## Finding the biaxial strain in the (0001) plane that gives TiSiC2 (P3m1) the wanted mean nearest-neighbour distance

The goal is a mean nearest-neighbour distance of 1.939 Å for TiSiC2 (P3m1), within 0.001 Å. We change the biaxial strain in the (0001) plane and calculate the mean nearest-neighbour distance with PBEsol, using ABINIT 10.8.3. You can run the calculation at 0, +1, +2 and +3 %, but at no other setting.

The search starts at 0 %, with a result of 1.934 Å. With +2 % we get 1.943 Å. We chose this setting because the last value was too low and stretching a crystal usually moves its atoms apart. A straight line through the last two runs reaches the target at about +1.1 %. The nearest available setting is +1 %. It gives 1.939 Å. The result is within the tolerance. The search is done.